Reaching a target volume per atom in BiSCl (Pnma) by varying the share of S replaced by Se

The question addressed by these r2SCAN+D4 calculations in VASP is at which share of S replaced by Se the volume per atom of BiSCl (Pnma) equals 27.878 Å³, within a tolerance of 0.100 Å³. Only the settings 0, 25, 50, 75 and 100 % were available for the runs.

At 0 %, the first calculation gives a value of 25.949 Å³. The opening run sat at one end of the available settings, and the value it produced was too low. The remaining candidates all lie on one side, so 25 % comes next. Its result is 26.693 Å³. A straight line through the last two runs reaches the target at about 65 %. The nearest available setting is 75 %, which gives 27.822 Å³. The result lies within the tolerance, and the search is complete after three runs.

All runs are collected in the following table in the order in which they were carried out.

```
share replaced (%)  volume per atom (Å³)
0                                 25.949
25                                26.693
75                                27.822
```